Which of these 11 crystals of space group R3m has a minimum direct gap of 1.77 eV, within 0.10 eV? I calculated the minimum direct gap with LAK in VASP, one candidate at a time. I used structures that had already been relaxed with r2SCAN.

This table gives the mean atomic mass of each candidate, known before the search.

```
candidate  mean atomic mass (u)
Al2O3                     20.39
AlIn4As5                  86.09
B5SbAsP3                  34.37
GaBP2                     35.62
MgZnCd2S4                 55.34
AlIn4N5                   55.63
AlIn4Sb5                 109.51
AlIn4P5                   64.11
Si7SnC8                   25.71
Sc3AlInN5                 34.67
SiC                       20.05
```

I chose the next candidate using a trend from earlier results for crystals of space group R3m: where the mean atomic mass is higher, the minimum direct gap is mostly smaller.

First candidate: B5SbAsP3, with 1.96 eV. To bring the value down I chose GaBP2, with a higher mean atomic mass (35.62 u). It gives 1.83 eV. That matches the target of 1.77 eV within the tolerance, so this crystal is the one, found after two runs.